### Using the pressure to reach a given volume per atom for Al2AsP (R3m)

For Al2AsP (R3m), which pressure gives a volume per atom of 20.320 Å³, to within 0.070 Å³? Calculations with PBEsol, run in VASP 6.6.1, will tell us. Calculations can only be run at the following settings: 0, 1.5, 3 and 6 GPa.

Starting at 3 GPa, we obtain 20.907 Å³. The value so far is too high. Since pressure lowers the volume per atom, the next setting should be 6 GPa, which gives 20.273 Å³. This result is close enough to the target, so no further runs are needed.